# Searching among crystals that contain boron for a prescribed density

To identify which of 12 crystals that contain boron reaches a density of 3.9 g/cm³ within 0.1 g/cm³, the density is calculated candidate by candidate with r2SCAN as implemented in VASP.

Each candidate's mean atomic mass, already known, is given in the table below.

```
candidate	structure	mean atomic mass (u)
Cr8B3C	P422	38.4
Al2Ga3In2BP8	Pm	47.0
B6Sb	R-3m	26.7
K2ScBO4	F-43m	24.7
BaB6	Pm-3m	28.9
Nb2BAs	P6_3/mmc	67.9
In3BN4	Pm	51.4
KAg2BN2	I4/mmm	48.9
Sc3Al3Ga2In3BN12	P3	36.6
Rb4B4Se5S7	P1	50.2
YScB2O6	R-3	25.1
B2SbP	P-4m2	43.6
```

For crystals that contain boron, it is known from earlier results that the density is mostly higher where the mean atomic mass is higher. This relation served as a guide in the search. The first candidate is In3BN4, for which a density of 6.6 g/cm³ is obtained. This result is too high, so a crystal with a lower mean atomic mass is taken next: BaB6, with a mean atomic mass of 28.9 u. It gives 4.3 g/cm³. From a straight line through the last two points, the target is expected near a mean atomic mass of 25.0 u. Among those remaining, YScB2O6 (25.1 u) is nearest, and its calculation gives 3.8 g/cm³. This crystal meets the target within the tolerance and is thus the one being looked for.